## Data for TiVO3 (R-3): maximum atomic spin moment against biaxial strain in the (0001) plane

At which biaxial strain in the (0001) plane does the maximum atomic spin moment of TiVO3 (R-3) reach 1.366 μB, within 0.010 μB? This is determined by calculations with PBE in VASP 6.6.1. No settings other than -2, -1, 0, +1 and +2 % were considered in the calculations.

The first run, at 0 %, gives 1.429 μB.

The result lies above the target. To find the direction, a second run is performed at -2 %, which yields 1.362 μB. This value lies within the tolerance, so the search was concluded after two runs.